The thickness of a film with (101) faces at which TiH2 (I4/mmm) reaches the density of states near the Fermi level I was after

At which thickness of a film with (101) faces does the density of states near the Fermi level of TiH2 (I4/mmm) come to 0.550 states/eV per atom, within 0.008 states/eV per atom? I tried to answer this with PBE calculations in Quantum ESPRESSO. Only the following settings could be computed: 5.1, 7.6, 10.2 and 12.7 Å.

At 7.6 Å, the result is 0.573 states/eV per atom. Since the value is too high and one run cannot show the direction, I added a run at 12.7 Å. It gives 0.546 states/eV per atom. That result lies within the tolerance, so two runs were all it took.